Pressure required for a given band gap in WS2 (R3m)

Calculations with G0W0@PBEsol in VASP 6.6.1 locate the pressure that brings the band gap of WS2 (R3m) to 1.169 eV, within 0.006 eV. All structures are those obtained by prior relaxation with PBE+D3(BJ). The computed data cover only the settings 0, 0.5, 1 and 1.5 GPa.

The search starts at 0 GPa, with 1.284 eV. With the first run at the end of the range already too high, the remaining candidates lie on one side. Of these, 1 GPa comes next and gives 1.204 eV. A straight line through the last two runs reaches the target at about 1.44 GPa, and the nearest available setting, 1.5 GPa, gives 1.170 eV. The result matches the target of 1.169 eV within the tolerance, so the search ends after three runs.